## Searching crystals of space group Pm for a wanted shear modulus

This search asks which of 14 crystals of space group Pm reaches a shear modulus of 63.09 GPa, within 3.00 GPa. We use PET-OMat-S in UPET 0.3.1 and calculate one candidate at a time.

The following table gives, for each candidate, the volume per atom found in earlier calculations.

```
candidate,volume per atom (Å³)
Ta2PtWSi3Ge,15.485
TaNb2V3N6,9.902
Sb2Te2Se,33.580
Zn4TeSe2S,24.173
RhRu3W2Mo2,14.906
Ta2PtWSi2Ge2,15.814
TaNb3P2N2,13.761
Ni3Pd3Sn2,14.780
CoNi2Cu4Ir,11.876
Ni2PtRuSi2Ge2,14.208
Co10NiPt5,12.507
Nb2PtIrW4,16.405
Si3Ge2PbC2,17.020
TaNb2PdSi4,15.569
```

Earlier results for crystals of space group Pm show that those with a larger volume per atom mostly have a lower shear modulus. We used this to guide our choice of candidates.

The first candidate is Ta2PtWSi3Ge, and its shear modulus comes out as 50.36 GPa. Since we are below the target, we look for a smaller volume per atom. For Ni2PtRuSi2Ge2 it is 14.208 Å³, and the result is 55.85 GPa. That is too low. The next candidate should have a smaller volume per atom, so we choose TaNb3P2N2, with 13.761 Å³, and obtain 100.03 GPa. In all, three runs were made. Read together with the rule behind the search, their results put the volume per atom of the wanted crystal between 13.761 Å³ and 14.208 Å³. No remaining candidate has a volume per atom in that range, so the search ends without a result. The closest was Ni2PtRuSi2Ge2, at 55.85 GPa.